The strain along [0001] under uniaxial stress at which VO (R-3m) reaches a chosen volume per atom

Using PBE in Quantum ESPRESSO, I searched for the strain along [0001] under uniaxial stress at which the volume per atom of VO (R-3m) equals 9.71 Å³, within a tolerance of 0.01 Å³. Please keep in mind that the runs are restricted to -1, -0.5, 0, +0.5 and +1 %.

At -1 %, the first calculation gave 9.59 Å³. With the result too low, I relied on the fact that stretching a crystal usually gives it more volume. That points towards 0 %, which gave 9.65 Å³. The last two runs, joined by a straight line, suggest about +1.00 %. At +1 %, the nearest setting available, the result was 9.71 Å³. With this result the target is met within the tolerance, after three runs.

The runs described above are listed below in the order in which they were made.

| strain (%) | volume per atom (Å³) |
|---|---|
| -1 | 9.59 |
| 0 | 9.65 |
| 1 | 9.71 |